Goal: find which of 11 crystals of space group R32 has a minimum optical phonon frequency of 147.4 cm⁻¹, within 6.0 cm⁻¹. We calculate the minimum optical phonon frequency one candidate at a time with PBEsol in Quantum ESPRESSO. Each candidate's bulk modulus is known from previous calculations and listed below.

| candidate | bulk modulus (GPa) |
|---|---|
| Al2W3Mo3 | 256 |
| TaW2N3 | 393 |
| AlInO3 | 202 |
| TaV2N3 | 356 |
| VMo2N3 | 376 |
| Ta2VN3 | 359 |
| ScGaO3 | 202 |
| VW2N3 | 398 |
| Al2Ru3Mo3 | 245 |
| KZn2BO3F2 | 23 |
| YAlO3 | 183 |

Among crystals of space group R32, a higher bulk modulus mostly goes with a higher minimum optical phonon frequency in earlier results. We use that to guide the choice.

Starting with KZn2BO3F2: 19.6 cm⁻¹. Below target. Next is AlInO3, with a higher bulk modulus (202 GPa). Result: 149.2 cm⁻¹. That matches 147.4 cm⁻¹ within the tolerance, so this is our crystal.